### Adjusting the density of GaSb (zinc blende) by biaxial strain in the (001) plane

This section describes a search for the biaxial strain in the (001) plane that brings the density of GaSb (zinc blende) to 5.173 g/cm³, within 0.010 g/cm³. All runs use MACE-MPA-0 in MACE. The set of admissible settings is restricted to 0, +1.5, +3 and +4.5 %.

At +4.5 %, the starting point, the calculation returns 5.154 g/cm³. With the value too low, the relation that stretching a crystal usually lowers its density determines the side on which to continue. The run at +1.5 % returns 5.262 g/cm³. The runs at +1.5 % and +4.5 % fall on opposite sides of the target. The next run, at +3 % between them, gives 5.202 g/cm³. Since +3 % and +4.5 % are neighbours and their results fall on either side of 5.173 g/cm³ without meeting the tolerance, no further setting remains to be tried. Of the two, +4.5 % comes closest, with 5.154 g/cm³. Interpolating linearly gives an estimate of about +3.9 %.